## How to search crystals that contain silver for a target Fermi velocity

Our goal is a crystal with a Fermi velocity of 5.01 ×10⁵ m/s, within 0.30 ×10⁵ m/s, chosen from 12 crystals that contain silver. The calculations use PBE+D3(BJ) in VASP 6.6.1, and we run them for one candidate at a time. The table below lists the mean nearest-neighbour distance of each candidate, known from earlier calculations.

```
candidate  structure  mean nearest-neighbour distance (Å)
LuAg       CsCl type                                 3.05
AlAgNF          P3m1                                 1.96
SrGaAg2         R-3m                                 2.83
GaAgSeO         Pmm2                                 2.21
InAg         WC type                                 2.94
LiAg       CsCl type                                 2.67
Al3Ag          P-3m1                                 2.81
AgSn          P4/mmm                                 3.08
InAgNF          P3m1                                 2.19
MgAg       CsCl type                                 2.83
AgBiNF          P3m1                                 2.21
GaAg         WC type                                 2.78
```

Let us use what is already known about crystals that contain silver. For these crystals, earlier results show that a larger mean nearest-neighbour distance mostly comes with a higher Fermi velocity, and this helps us decide which candidate to try.

The first candidate is InAgNF. Its Fermi velocity comes out as 3.58 ×10⁵ m/s.

Too low. So the next pick has a larger mean nearest-neighbour distance. AgBiNF, with 2.21 Å, gives 4.86 ×10⁵ m/s.

This falls within the tolerance, so the search is complete after two runs, and this crystal is our answer.